### Finding the thickness of a film with (110) faces that gives ZnSe (zinc blende) a chosen band gap

The aim here is to find the thickness of a film with (110) faces at which ZnSe (zinc blende) has a band gap of 1.784 eV, within 0.010 eV. The band gap was calculated with PBEsol in VASP. The setting can take only the values 6, 8, 10 and 11.9 Å, and no other values were available for the calculations.

At 8 Å, the first calculation yields 1.902 eV. This lies above the target. To learn in which direction the value changes, a second run was made at 10 Å, giving 1.779 eV. The result falls within the tolerance, which completes the search after two runs.